Question: at which biaxial strain in the (001) plane does the volume per atom of Ca2In2O5 (Ima2) reach 14.600 Å³, within 0.020 Å³? Calculations with MACE-MPA-0 in MACE answer it. The calculations can be done at -1, -0.5, 0, +0.5 and +1 % and at no other setting.

A first calculation at 0 % yields 14.710 Å³. Because stretching a crystal usually gives it more volume and the current value is too high, the next setting to try is −1 %. This yields 14.513 Å³.

By a linear estimate the target lies near −0.56 %. The nearest setting available is −0.5 %. Result: 14.611 Å³. The target was 14.600 Å³. This result is within the tolerance, so the search ends.